Which of 11 crystals that contain barium has an elastic constant C11 of 305 GPa, within 6 GPa? The elastic constant C11 is calculated with PBE in the unnamed plane-wave code, one candidate at a time. The formation energy of each candidate is known from earlier calculations and is listed below.

```
candidate	formation energy (eV/atom)
Ba2TaAlO6 (P4/mmm)	-2.945
Ba2GaSbO6 (P4/mmm)	-2.104
Ba2ZrSnO6 (P4/mmm)	-2.736
BaSnTeO2 (P4/mmm)	-1.090
KBa4Bi3O (I4/mcm)	-1.266
BaNaTiBiO6 (F-43m)	-2.038
Ba2TiPbO6 (P4mm)	-2.377
BaSnSeO2 (P4/mmm)	-1.440
Ba2AuPtAs2 (P-6m2)	-0.972
Ba3ZrRu2O9 (P-3m1)	-2.285
BaSnSO2 (P4/mmm)	-1.594
```

As a guide, earlier data on crystals that contain barium show that the elastic constant C11 is mostly lower for those whose formation energy is higher. First, Ba2ZrSnO6 is calculated. Its elastic constant C11 is 268 GPa. This is below the target, so the next candidate has a lower formation energy: Ba2TaAlO6, with a formation energy of -2.945 eV/atom. It gives 307 GPa. The search ends here, since this crystal meets the target within the tolerance.